Calculations with r2SCAN in VASP 6.6.1 were used to find the biaxial strain in the (0001) plane at which ZnS (P6_3mc) attains a volume per atom of 19.9 Å³, within 0.1 Å³. Results can be obtained at -1.2, 0, +1.2 and +2.4 %, and at no other settings.

Initially, a value of 19.5 Å³ was obtained at 0 %.

The result up to this point was too low. This, together with the fact that stretching a crystal usually gives it more volume, led to +1.2 % being calculated next, and 19.9 Å³ was obtained.

The value agrees with the target of 19.9 Å³ within the tolerance, and the search was therefore stopped after two runs.